Sought: the pressure at which Ge3C (R3m) has a lattice parameter a of 3.7057 Å, within 0.0080 Å. Calculations with GFN1-xTB in tblite. Runs are possible only at 0, 4, 8 and 12 GPa.

At 0 GPa: 3.7631 Å. The result is too high, and pressure usually shortens the lattice parameters. The search therefore continues with 8 GPa, giving 3.6546 Å. By a straight line through the last two runs, the target lies at about 4.2 GPa. Run at 4 GPa, the nearest available: 3.7055 Å. That matches 3.7057 Å within tolerance, and the search stops here, after three runs.